Here we have 13 crystals of the WC type, and we look for one with a density of 6.0 g/cm³, within 0.5 g/cm³. The density is calculated for one candidate at a time with PET-OMat-S in UPET 0.3.1.

For every candidate, the mean atomic mass is known in advance:

```
candidate	mean atomic mass (u)
AgRu	104.5
HfC	95.3
CuIr	127.9
CoPd	82.7
CoP	45.0
PtRu	148.1
MgHf	101.4
CuRu	82.3
MoC	54.0
AuPt	196.0
VS	41.5
RuOs	145.6
TiAl	37.4
```

For crystals of the WC type, a higher mean atomic mass mostly goes with a higher density, as earlier results show. That helps us decide which candidate to try. We begin with PtRu, and the result is 16.7 g/cm³. To bring the value down, we go to a crystal with a lower mean atomic mass: CoP, at 45.0 u. This gives 6.2 g/cm³. With 6.2 g/cm³ for CoP, we have reached the target of 6.0 g/cm³, after two runs.